## Finding the pressure at which Ag2O (Pn-3m) reaches a target density

We determine at what pressure the density of Ag2O (Pn-3m) comes to 7.02 g/cm³ within a tolerance of 0.05 g/cm³. The calculations are carried out with PBE in the unnamed plane-wave code. The setup permits computations at -2, 0, 1.5, 3 and 10 GPa, and no further settings are included in the series.

The search opens with a run at 0 GPa, which gives 6.91 g/cm³.

As the current result is too low and pressure raises the density, the search continues on the side this indicates, with 3 GPa. That run gives 7.18 g/cm³.

The linear estimate from the last two runs places the target at roughly 1.2 GPa, so the next run is made at 1.5 GPa, the nearest setting available. It gives 7.05 g/cm³.

That is close enough to the target, so the search stops at this point, having taken three runs.